Our target is an electron affinity of 3.954 eV, within 0.090 eV, among 15 films with (11-20) faces. The electron affinity is calculated one crystal at a time with PBEsol in GPAW. Earlier calculations give us the band gap of every candidate, listed below.

| candidate | crystal structure | film | band gap (eV) |
|---|---|---|---|
| KScO2(11-20) | R-3m | 8.0 Å | 2.55 |
| AlGa3Sb4(11-20) | P3m1 | 10.8 Å | 0.87 |
| AlInTeC(11-20) | R3m | 7.1 Å | 0.43 |
| GaSb(11-20) | wurtzite | 6.5 Å | 0.47 |
| NaSbTeSe(11-20) | R3m | 8.4 Å | 0.99 |
| MgTe(11-20) | wurtzite | 6.8 Å | 2.68 |
| SnPbTeSe(11-20) | R3m | 8.8 Å | 0.71 |
| Pb2SeS(11-20) | R-3m | 4.2 Å | 1.62 |
| SiSnC2(11-20) | R3m | 6.6 Å | 0.44 |
| In2PN(11-20) | P3m1 | 3.8 Å | 1.59 |
| AlBiO3(11-20) | R3c | 5.4 Å | 2.30 |
| Si2Ge(11-20) | P3m1 | 5.9 Å, H-capped | 1.41 |
| CaMgTe2(11-20) | P3m1 | 9.5 Å | 2.52 |
| GaInAsP(11-20) | P3m1 | 4.1 Å | 1.73 |
| Zn2BeS3(11-20) | P3m1 | 7.3 Å | 2.98 |

Among films with (11-20) faces, a larger band gap mostly goes with a smaller electron affinity, according to earlier results. That helps us pick the next candidate.

1. The first candidate is KScO2(11-20), and its electron affinity comes out as 1.143 eV.
2. Since the result is below the target, we pick AlInTeC(11-20), with a smaller band gap of 0.43 eV. Result: 4.218 eV.
3. The last two results, joined by a straight line, suggest a band gap of about 0.61 eV. Nearest among the rest is SnPbTeSe(11-20) with 0.71 eV, and it comes out at 3.902 eV.

That matches 3.954 eV within the tolerance, so this crystal is our answer.